## Searching crystals of four elements for a target band gap

One at a time, 13 crystals of four elements are calculated with PBE in GPAW 26.7.0 until one gives a band gap of 2.41 eV within 0.20 eV. Before the present calculations, each structure was relaxed with PBEsol. Each candidate's mean atomic mass, available beforehand, is tabulated below.

```
candidate    structure  mean atomic mass (u)
BaSrHgBi2         Ima2                168.70
BaCaHf2O6         Amm2                 63.04
Sc2GaAuGe2        Pmm2                 83.64
Mg3Zn2CdSe6       P31m                 65.83
AlCoNiIr          Pmmm                 84.21
BaPd2SeC          P4mm                 88.23
YTaSi2O8         I-4m2                 37.83
RbLiH2O2            Pm                 21.07
Na4AlAgSn2        C2/m                 58.03
MgTaNbO6        P4_2nm                 43.79
Ba2TiRuO6       P4/mmm                 51.96
Zr2HfTiO8         Pmm2                 44.73
Na2IBrO6            Cm                 34.88
```

The choice of candidates relies on a trend from earlier results for crystals of four elements: a higher mean atomic mass mostly goes with a smaller band gap. We begin with Ba2TiRuO6, obtaining 0.00 eV. Next is RbLiH2O2, whose mean atomic mass of 21.07 u is lower. Its result is 3.10 eV. A straight line through the last two results puts the target at a mean atomic mass of about 27.95 u. Closest among those left is Na2IBrO6 (34.88 u), which gives 3.83 eV. For Na2IBrO6, the value departs from the target despite the guidance from mean atomic mass. Other factors evidently matter, and the search goes on. Next is Zr2HfTiO8, whose mean atomic mass of 44.73 u is higher. Its result is 2.30 eV. With this, the crystal sought is found after four runs.